This search looks among 12 crystals of space group P-43m that contain germanium for one with a longitudinal speed of sound of 6.32 km/s, within 0.10 km/s. Candidates are calculated one by one with MACE-MPA-0 in MACE.

The table below gives the mean atomic mass of each candidate, which is already known.

<table>
<tr><th>candidate</th><th>mean atomic mass (u)</th></tr>
<tr><td>Ti4Pt4SiGe3</td><td>101.48</td></tr>
<tr><td>Ge5Sn3</td><td>89.91</td></tr>
<tr><td>Si5Ge3</td><td>44.79</td></tr>
<tr><td>Si7Ge</td><td>33.65</td></tr>
<tr><td>GeSn4C3</td><td>72.94</td></tr>
<tr><td>GePb4C3</td><td>117.18</td></tr>
<tr><td>Ge7Sn</td><td>78.39</td></tr>
<tr><td>Ge5C3</td><td>49.90</td></tr>
<tr><td>Nb4Co4SiGe3</td><td>71.11</td></tr>
<tr><td>Ge4SnPb3</td><td>128.85</td></tr>
<tr><td>Ge3Sn5</td><td>101.43</td></tr>
<tr><td>Y4Pt4GeSn3</td><td>130.39</td></tr>
</table>

For crystals of space group P-43m that contain germanium, earlier results link the mean atomic mass and the longitudinal speed of sound. A higher mean atomic mass mostly means a lower longitudinal speed of sound. The choice of candidates follows this rule.

The search begins with Ge5Sn3. Its longitudinal speed of sound is 3.87 km/s. This is too low, so the next candidate has a lower mean atomic mass: Si7Ge, with 33.65 u. It gives 7.39 km/s. Joining the last two results by a straight line points to a mean atomic mass near 50.75 u. Ge5C3 is nearest among those left, with 49.90 u, and gives 6.74 km/s. A straight line through the last two points suggests a mean atomic mass of about 60.40 u. The candidate left that comes nearest is Nb4Co4SiGe3, with 71.11 u. It gives 6.33 km/s. This crystal meets the target. The search took four runs.